Screening of crystals that contain selenium for a given band gap

This report covers a search among 12 crystals that contain selenium for a band gap of 2.331 eV within 0.100 eV. Each candidate is calculated separately with sX-LDA in VASP. Prior to these calculations, all structures had been relaxed with r2SCAN.

For guidance, the mean atomic mass of each candidate is known and tabulated here.

| candidate | mean atomic mass (u) |
|---|---|
| Cd3TeSeS (Imm2) | 95.98 |
| Cd2HgSe3 (P3m1) | 110.39 |
| TiPbSe3 (cubic perovskite) | 98.40 |
| ZnCu2GeSe4 (Aem2) | 72.62 |
| Zn5Se4S (R3m) | 67.48 |
| PdPt3Te5Se3 (R3) | 130.55 |
| Na3TaSe3S (R3m) | 64.86 |
| Zn2Cd2Te3Se (P3m1) | 102.17 |
| BeCu2SnSe4 (I-4) | 71.34 |
| BeCu2SnSe4 (Ama2) | 71.34 |
| Cd2Pb2Te3Se (P3m1) | 137.62 |
| Na2LiTaSe3S (Cm) | 62.86 |

In earlier results for crystals that contain selenium, mean atomic masses and band gaps mostly moved in opposite directions: a higher mean atomic mass, a smaller band gap. This trend guides the selection here.

First candidate: TiPbSe3. Calculated band gap: 0.000 eV. The result is too low. Na3TaSe3S, with a lower mean atomic mass (64.86 u), follows and gives 3.227 eV. Fitting a straight line to the last two results gives a mean atomic mass near 74.17 u. ZnCu2GeSe4, with 72.62 u, is closest among those left and returns 0.875 eV. By a linear estimate the target corresponds to a mean atomic mass of about 67.82 u. The nearest remaining candidate, Zn5Se4S (67.48 u), gives 2.300 eV. This is the crystal that was looked for, and the search ends.